The task is to pick, from 13 crystals that contain aluminium, one with a band gap of 1.113 eV, allowing 0.100 eV either way. The band gap of each candidate is calculated with PBE+D3 in VASP 6.6.1, one at a time. The structures themselves come from an earlier relaxation with PBE, not from the method used for the properties.

For each candidate we already know the mean atomic mass, as the following table shows.

```json
[
  {"candidate": "Al2AsP", "structure": "R3m", "mean atomic mass (u)": 39.96},
  {"candidate": "AlGa2As3", "structure": "P3m1", "mean atomic mass (u)": 65.20},
  {"candidate": "GaAlN2", "structure": "P3m1", "mean atomic mass (u)": 31.18},
  {"candidate": "Al4GaBN6", "structure": "Cm", "mean atomic mass (u)": 22.71},
  {"candidate": "AlGa2InO6", "structure": "Cm", "mean atomic mass (u)": 37.72},
  {"candidate": "Al2Ga2Sb3As", "structure": "R3m", "mean atomic mass (u)": 79.20},
  {"candidate": "AlInBiP", "structure": "R3m", "mean atomic mass (u)": 95.44},
  {"candidate": "AlGaCu2S4", "structure": "I-4", "mean atomic mass (u)": 44.00},
  {"candidate": "AlGaIn2O6", "structure": "Cm", "mean atomic mass (u)": 42.23},
  {"candidate": "Al2InAs2P", "structure": "Imm2", "mean atomic mass (u)": 58.27},
  {"candidate": "AlGa2InSe6", "structure": "Cm", "mean atomic mass (u)": 75.51},
  {"candidate": "Al2BiAs", "structure": "P3m1", "mean atomic mass (u)": 84.47},
  {"candidate": "Al2AsP", "structure": "P-4m2", "mean atomic mass (u)": 39.96}
]
```

For crystals that contain aluminium, earlier results show that the mean atomic mass and the band gap mostly move in opposite directions, so that a higher mean atomic mass goes with a smaller band gap. We used this trend to pick the next candidate. The first candidate is AlGa2InSe6, and its band gap comes out as 0.463 eV. That lies below the target, so we move to AlGa2As3, which has a lower mean atomic mass of 65.20 u. The calculation gives 0.476 eV. The result is below the target. Following the rule of thumb, we turn to a lower mean atomic mass and try Al2InAs2P (58.27 u), which gives 1.132 eV. This crystal fulfils the target of 1.113 eV. It is the one we were looking for, found after three runs.